Target: lattice parameter a of 3.04 Å for Mg2ZnO3 (P-3m1), within 0.01 Å. Setting to vary: share of Mg replaced by Cd. Calculations with PBEsol in Quantum ESPRESSO. The available settings are 0, 25, 50, 75 and 100 %. Nothing in between can be run.

First run at 50 %: 3.10 Å. Too high. One run does not show which way to go. Second run at 25 %: 3.04 Å. Target met. 25 % gives 3.04 Å. Total: two runs.